## Tuning the maximum zone-centre phonon frequency without LO shift of CrSe2 (P6_3/mmc) by biaxial strain in the (0001) plane

Calculations with rev-vdW-DF2, performed in VASP, are used to determine the biaxial strain in the (0001) plane at which CrSe2 (P6_3/mmc) attains a maximum zone-centre phonon frequency without LO shift of 386.97 cm⁻¹, within 0.70 cm⁻¹. The setting can take only the values -2, -1, 0, +1 and +2 %, and no others are available for calculation.

The first run, at +1 %, gives 390.88 cm⁻¹. With the value too high and the trend unknown, the next run is placed at 0 %, giving 394.38 cm⁻¹. The straight line through the two most recent points crosses the target at about +2.1 %. A run at +2 %, the nearest available setting, gives 386.83 cm⁻¹. This satisfies the tolerance. In total the search comprised three runs.